### Adjusting the share of Mg replaced by Al to set the lattice parameter a of Mg (hcp)

The question here is at which share of Mg replaced by Al the lattice parameter a of Mg (hcp) reaches 2.9529 Å, within 0.0200 Å. We answer it with MEAM calculations in LAMMPS 22 Jul 2025. For this question the available settings are 0, 25, 75 and 100 %. Intermediate values cannot be run.

We start at 0 % and obtain 3.2090 Å. Because the first run already sat at the end of the range and came out too high, every remaining setting lies on one side of it. We therefore continued with 25 % and obtained 3.1260 Å. A straight line through the last two runs reaches the target at about 77 %. The nearest available setting is 75 %, which gives 2.9477 Å. With 2.9477 Å at 75 %, the target is met after three runs.